## Finding the biaxial strain in its plane that gives AlGe2SbS5 (single layer) the wanted mean nearest-neighbour distance

Which biaxial strain in its plane gives AlGe2SbS5 (single layer) a mean nearest-neighbour distance of 2.6020 Å, within 0.0020 Å? Calculations with PBE in CP2K will tell us. Our options for the calculation are -1.6, -0.8, 0, +0.8 and +1.6 %. Any answer has to be one of these.

The first run, at +0.8 %, gives 2.6232 Å. With the value too high, and given that stretching a crystal usually moves its atoms apart, the next setting to try is -0.8 %. It gives 2.6054 Å. That went the right way but not far enough, so we go on to -1.6 %, which gives 2.5964 Å. No available setting works. The target of 2.6020 Å lies between the results for -1.6 % and -0.8 %, two neighbouring settings, yet both miss the tolerance. Of the two, -0.8 % is closest with 2.6054 Å. Drawing a line between them, we would hit the target near -1.10 %.